# Setting the biaxial strain in the (001) plane to get the target density for SiSn3C4 (P-43m)

My goal was a density of 6.227 g/cm³ for SiSn3C4 (P-43m), within 0.005 g/cm³, by adjusting the biaxial strain in the (001) plane. I did the calculations in VASP 6.6.1 at the PBEsol level. I can't choose the setting freely. The runs can be done at -0.5, 0, +0.5 and +1 % and at no other values.

I started at 0 % and got 6.262 g/cm³. The last result was too high, and since stretching a crystal usually lowers its density, +1 % was the sensible next setting. That run gave 6.194 g/cm³.

Following a straight line through the last two results, I expected the target near +0.51 %. So I tried +0.5 %, the nearest setting, and got 6.228 g/cm³. Close enough to the target, so I stopped here.

For reference, this table lists every run from above in the order it was made.

| strain (%) | density (g/cm³) |
|---|---|
| 0 | 6.262 |
| 1 | 6.194 |
| 0.5 | 6.228 |